This search looks for a Fermi velocity of 5.17 ×10⁵ m/s, within 0.50 ×10⁵ m/s, among 12 elemental crystals, calculating one candidate at a time with PBE+D4 in VASP. The table lists the volume per atom for each candidate, taken from earlier calculations.

| candidate | volume per atom (Å³) |
|---|---|
| S (Pm-3m) | 16.5 |
| Ca (I4/mmm) | 40.5 |
| Cs (bcc) | 111.5 |
| Sr (bcc) | 51.8 |
| In (I4/mmm) | 26.1 |
| Au (fcc) | 17.3 |
| S (R-3m) | 16.5 |
| K (bcc) | 70.5 |
| Ca (fcc) | 41.6 |
| Na (bcc) | 36.3 |
| La (I4/mmm) | 35.1 |
| Al (fcc) | 15.8 |

Within elemental crystals, earlier results indicate that the Fermi velocity is mostly lower where the volume per atom is larger. This guides which candidate comes next.

1. First calculated is Na: 10.73 ×10⁵ m/s.
2. A larger volume per atom should lower the result, so K (70.5 Å³) follows and gives 8.47 ×10⁵ m/s.
3. Above the target. Next is Cs, whose volume per atom is larger at 111.5 Å³, giving 5.37 ×10⁵ m/s.

This crystal fits the target, and no further candidates are needed.